Task: find which of 11 crystals with the rock-salt structure had a refractive index of 1.962, within 0.030. The refractive index was calculated with PBEsol in Quantum ESPRESSO 7.5, one candidate at a time.

The table below records the band gap of the candidates, taken from earlier calculations.

```json
[
  {"candidate": "MgO", "band gap (eV)": 4.634},
  {"candidate": "MgSe", "band gap (eV)": 1.768},
  {"candidate": "RbBr", "band gap (eV)": 4.227},
  {"candidate": "MgS", "band gap (eV)": 2.733},
  {"candidate": "RbF", "band gap (eV)": 5.623},
  {"candidate": "SrO", "band gap (eV)": 3.203},
  {"candidate": "KBr", "band gap (eV)": 4.340},
  {"candidate": "RbCl", "band gap (eV)": 4.899},
  {"candidate": "RbI", "band gap (eV)": 3.793},
  {"candidate": "NaH", "band gap (eV)": 3.605},
  {"candidate": "LiI", "band gap (eV)": 4.304}
]
```

For crystals with the rock-salt structure, earlier results showed band gap and refractive index moving in opposite directions: where the band gap was larger, the refractive index was mostly lower. The candidates were chosen accordingly.

The first crystal calculated was KBr, with a result of 1.622. Result too low. Moved to a smaller band gap with SrO (3.203 eV): 1.963. Its result lay within the tolerance, so this was the crystal looked for. The search ended after two runs.